Tuning the band gap of SnPbSeS (single layer) by biaxial strain in its plane

For SnPbSeS (single layer), the biaxial strain in its plane is adjusted until the band gap comes to 1.238 eV, within 0.008 eV. The band gap is calculated with HSE06@PBE in GPAW 26.7.0. Geometries were taken from an LDA relaxation done beforehand. Runs are available only at 0, +0.75, +1.5 and +2.25 %.

The search starts at +2.25 %. The result is 1.258 eV. The starting setting was the most extreme one available. Its value exceeded the target. Settings on the far side do not exist, so the search moved the other way. With +0.75 %, the value is 1.189 eV. A linear estimate from the last two runs puts the target near +1.82 %. The closest setting is +1.5 %, which gives 1.220 eV. The result for +1.5 % lies on one side of 1.238 eV, and the result for +2.25 % lies on the other. No setting lies between +1.5 % and +2.25 %. Neither result is close enough. The nearer result belongs to +1.5 % and is 1.220 eV. A linear estimate for the target setting is about +1.86 %.